Using LDA in FLEUR MaX-R8.1, candidates from 10 crystals with the Heusler structure are calculated one after the other until one has a Fermi velocity within 0.070 ×10⁵ m/s of 3.158 ×10⁵ m/s. Already available for every candidate is the mean atomic mass, listed here.

```
candidate	mean atomic mass (u)
TiAlRu2	69.25
TiAlW2	110.63
AlCo2Mo	60.20
MnCrGe2	63.05
AlOs2Mo	125.85
AlFe2Mo	58.66
TiAlNi2	48.06
Mg2AgAu	88.36
TiAlMo2	66.69
AlNi2Mo	60.08
```

Among crystals with the Heusler structure, a higher mean atomic mass has mostly gone with a higher Fermi velocity in earlier results, so the choice is made with that in mind.

1. Mg2AgAu is calculated first and gives 12.898 ×10⁵ m/s.
2. With the value too high, TiAlNi2 comes next for its lower mean atomic mass of 48.06 u, and it gives 2.922 ×10⁵ m/s.
3. Below target, so the next pick is AlFe2Mo, whose mean atomic mass, 58.66 u, is higher. Result: 1.867 ×10⁵ m/s.
4. The result for AlFe2Mo moved away from the target, against the rule of thumb, so mean atomic mass is not all that counts. The search goes on. With the value too low, TiAlRu2 comes next for its higher mean atomic mass of 69.25 u, and it gives 3.467 ×10⁵ m/s.
5. A linear estimate from the last two results places the target near a mean atomic mass of 67.20 u. The closest remaining candidate is TiAlMo2 (66.69 u), which gives 3.145 ×10⁵ m/s.

That matches the target within tolerance, and the search ends with this crystal.